Finding the strain along [001] under uniaxial stress that gives TlCl (rock salt) a chosen volume per atom

Our task is to find the strain along [001] under uniaxial stress at which TlCl (rock salt) has a volume per atom of 35.06 Å³, within 0.02 Å³. Calculations with PBE, run in VASP, will answer it. Only the settings 0, +0.75, +1.5 and +2.25 % are open to calculation, and no values in between can be tried.

Starting at +0.75 %, we find 34.91 Å³. So far the value is too low. Physics gives a clear hint here: stretching a crystal usually gives it more volume. Following that hint, we move to +1.5 % and obtain 35.07 Å³. This meets the tolerance, and no further runs are needed.